For ZrPbSeO2 (P4/mmm), the pressure is varied until the minimum direct gap is 1.011 eV within 0.009 eV. Each run is a PBEsol calculation in FLEUR. Runs are possible only at 0, 2.5, 5, 7.5 and 10 GPa.

The first run, at 10 GPa, gives 0.831 eV. Result too low at the extreme setting used first. Only one side is left to try, starting with 5 GPa: 0.920 eV. A linear estimate from the last two runs points to about -0.1 GPa. The closest available setting, 0 GPa, gives 1.010 eV. The search ends with this run, as the result lies within the tolerance.